### Adjusting biaxial strain in the (0001) plane to reach a set volume per atom for LaAl2BiO6 (R32)

The volume per atom of LaAl2BiO6 (R32) is to be brought to 10.868 Å³ (tolerance 0.030 Å³) by varying the biaxial strain in the (0001) plane. Each run uses PBE in VASP 6.6.1. Runs can be set up at -1.5, -0.75, 0, +0.75 and +1.5 %. Intermediate settings are not possible.

At -0.75 % the first run gives 10.989 Å³. Current value: too high. Since stretching a crystal usually gives it more volume, the next setting is -1.5 %. Result: 10.864 Å³. That meets the target 10.868 Å³ within tolerance. Search stopped after two runs. For exactly 10.868 Å³, interpolation gives about -1.476 %.